### A target minimum direct gap among crystals that contain antimony

Using CP2K and PBE+D3, the minimum direct gap of 13 crystals that contain antimony is calculated one candidate at a time until a value of 0.63 eV within 0.06 eV is found. The calculations were performed on structures relaxed in advance with PBE. The mean atomic mass is already known for each candidate and is listed below.

\begin{tabular}{lrr}
\hline
candidate & structure & mean atomic mass (u) \\
\hline
Sr2AlSbO6 & Fm-3m & 42.0 \\
Na2BiSbO4 & C2 & 55.1 \\
Bi3SbTe5Se & Cm & 146.6 \\
AlGa2SbP2 & I-4m2 & 58.4 \\
KSb & P2\_1/c & 80.4 \\
Al2Ga2InSb5 & Imm2 & 91.7 \\
CuSbS2 & Pnma & 62.4 \\
Al4SbAsP2 & Cm & 45.8 \\
Li16Sb2N8O & R-3 & 17.9 \\
AlGa2SbAs2 & Cm & 73.0 \\
Na3Li3Sb2 & P3m1 & 41.7 \\
Al6GaSbAs6 & Imm2 & 57.4 \\
InAlSb2 & R3m & 96.3 \\
\hline
\end{tabular}

The choice is guided by earlier results for crystals that contain antimony, in which a higher mean atomic mass mostly came with a smaller minimum direct gap.

Calculation of the first candidate, Li16Sb2N8O, yields 2.61 eV. As the last value lies above the target, InAlSb2, with a higher mean atomic mass of 96.3 u, follows. It yields 0.20 eV. By linear estimate, the target corresponds to a mean atomic mass of about 82.3 u. The next candidate is therefore KSb, whose mean atomic mass is 80.4 u. It gives 0.67 eV. This is the crystal that was looked for. The search is concluded after three runs.